## A wanted elastic constant C11 among crystals that contain phosphorus

Question: which of 12 crystals that contain phosphorus reaches an elastic constant C11 of 101.12 GPa, within 3.00 GPa? I answer it one calculation at a time, with PET-OMAD-S in UPET 0.3.1. Each candidate's formation energy, taken from earlier calculations, is shown below.

```
candidate           formation energy (eV/atom)
Al3InP4 (I-42m)                         −0.474
CaGa2P2 (P6_3/mmc)                      −0.694
Rb3La2P3 (R-3m)                         −0.452
Cd2SiGeP4 (I-4)                         −0.152
YSc3P4 (R-3m)                           −1.572
Al3SbP2 (P3m1)                          −0.356
ZnAlPS (R3m)                            −0.708
Nb4PC2S (P-6m2)                         −0.909
Cd2SiSnP4 (I-4)                         −0.145
TaAgP2 (R-3m)                           −0.179
Ga7P3N4 (R3m)                           −0.296
ZnGeP2 (I-42d)                          −0.209
```

For crystals that contain phosphorus, I know from earlier results that the elastic constant C11 is mostly lower when the formation energy is higher. I pick candidates accordingly.

Starting with YSc3P4: 168.61 GPa. Too high. Moving to a higher formation energy, the next choice is ZnAlPS (−0.708 eV/atom), which yields 137.51 GPa. The result is above the target, so the next pick has a higher formation energy. That is Al3InP4, with −0.474 eV/atom, and it gives 111.55 GPa. Linear estimate: the target lies near a formation energy of −0.380 eV/atom. The closest remaining candidate is Al3SbP2 (−0.356 eV/atom), which gives 113.83 GPa. Al3SbP2 went the wrong way, contrary to the rule of thumb. The formation energy does not decide everything. The search goes on. Since the result lies above the target, the next candidate should have a higher formation energy. The choice is Ga7P3N4 (−0.296 eV/atom), giving 188.36 GPa. Against expectation, Ga7P3N4 ends up further from the target. Other things besides the formation energy matter. I carry on. Since we're above the target, we try Cd2SiSnP4, with its higher formation energy of −0.145 eV/atom. It gives 102.34 GPa. So this is the one, and I stop here.